Task: among 15 crystals that contain selenium, find one with a density of 4.75 g/cm³, within 0.10 g/cm³. Each candidate is calculated separately with SevenNet-l3i5 in SevenNet.

Known in advance is the mean atomic mass of each candidate, as listed here:

| candidate | mean atomic mass (u) |
|---|---|
| BaAg2GeSe3S (Cm) | 87 |
| Cd6Te3Se2S (Cm) | 104 |
| HgCdSe2 (R3m) | 118 |
| BeCdSeS (Pmm2) | 58 |
| NaLiSe (half-Heusler) | 36 |
| MgZnSe2 (R3m) | 62 |
| MgCdSeS (P3m1) | 62 |
| Zn2Cd3Se2S3 (R3m) | 72 |
| Cd5SeS4 (R3m) | 77 |
| LiInSe2 (I4_1/amd) | 70 |
| Hg4SeS3 (C2/m) | 122 |
| Cd3Te2Se (Imm2) | 112 |
| VCu3SeS3 (R3m) | 52 |
| NbSe2F (Amm2) | 67 |
| Zn5Sn2SeS6 (R3m) | 60 |

In earlier results for crystals that contain selenium, crystals with a higher mean atomic mass mostly show a higher density. That is the rule used here to select candidates.

The first candidate is NbSe2F, with a density of 3.96 g/cm³. Since the result is too low, we pick a crystal with a higher mean atomic mass, namely Cd5SeS4 (77 u), and get 4.75 g/cm³. Since the result lies within the tolerance, the search is over and this crystal is the one sought.